# Tuning the volume per atom of TiCu (P4/nmm) by strain along [001] under uniaxial stress

At which strain along [001] under uniaxial stress does the volume per atom of TiCu (P4/nmm) equal 13.71 Å³, within 0.01 Å³? PET-OMAD-S calculations in UPET are used to answer this. Runs are available at -3, -2, -1 and 0 % and at no intermediate or further settings.

At 0 %, the first calculation gives 13.82 Å³.
Because stretching a crystal usually gives it more volume, a value that is too high indicates which side to search. The next setting was −2 %, and the result was 13.71 Å³.
This meets the target: at −2 %, the value is 13.71 Å³.